This search looks for the strain along [100] under uniaxial stress at which ZnPd (P4/mmm) reaches a transverse strain of −0.4 %, within 0.1 %. I ran the calculations with MACE-MPA-0 in MACE 0.3.16. The available settings are limited to -2, -1, +1 and +2 %, and I have no runs at any other value.

I began with a run at −2 %, which gave 0.8 %. So far the result is too high. It is known that a crystal that is stretched in one direction usually shrinks across it. On that basis I continued with −1 %, which gave 0.4 %. From a straight line through the last two runs I expected the target near +1.0 %. The run at +1 %, the nearest setting, gave −0.4 %. The result lies within the tolerance of the target, so no further runs are needed.